The question addressed is which pressure gives V (bcc) a Fermi velocity of 4.057 ×10⁵ m/s to within 0.010 ×10⁵ m/s. The answer comes from a series of PBEsol calculations in VASP. Runs are possible only at the following settings: 0, 3, 6 and 12 GPa.

The search begins at 12 GPa, where the calculation gives 4.314 ×10⁵ m/s. With the starting setting at the edge of what is available and its result above the target, the search can only proceed in one direction. It moves to 6 GPa, where the calculation returns 4.190 ×10⁵ m/s. Following a straight line through the previous two runs, the target should lie near -0.4 GPa. The nearest setting that can be used is 0 GPa, and it yields 4.057 ×10⁵ m/s. Since the result falls inside the tolerance, the search is complete after three runs.